# Finding the share of In replaced by Al that gives In6AsP5 (R3) the right band gap

This search looks for the share of In replaced by Al that brings the band gap of In6AsP5 (R3) to 0.34 eV, to within 0.08 eV, using PBE in GPAW 26.7.0. Runs are available at 0, 16.7, 50, 83.3 and 100 % and at no other settings.

To begin with, a run at 83.3 % gives 1.86 eV. This result is above the target, and one run alone cannot show which way the setting should move, so the next run is made at 100 %, giving 1.90 eV. The step took the value further from the target. Trying the other side, at 50 %, gives 1.41 eV. That moved in the right direction without quite getting there, and a run further on at 0 % gives 0.32 eV. With that, the target of 0.34 eV is met within the tolerance, and four runs turned out to be enough.